How the biaxial strain in the (0001) plane must be set to reach the wanted minimum direct gap in SrSnB2O6 (R-3)

The minimum direct gap of SrSnB2O6 (R-3) is to be brought to 3.750 eV, within 0.020 eV, by choosing the biaxial strain in the (0001) plane. Each run is a PBE calculation in VASP. We may carry out runs at 0, +1, +2 and +3 % and at no intermediate or additional settings.

Starting at +1 %, the calculation gives 4.013 eV.

This is too high, and one run does not show which way to go, so a second run is made at 0 %. It gives 4.080 eV.

That was the wrong way. Going to the other side, at +3 %, gives 3.759 eV.

This falls within the tolerance, which ends the search.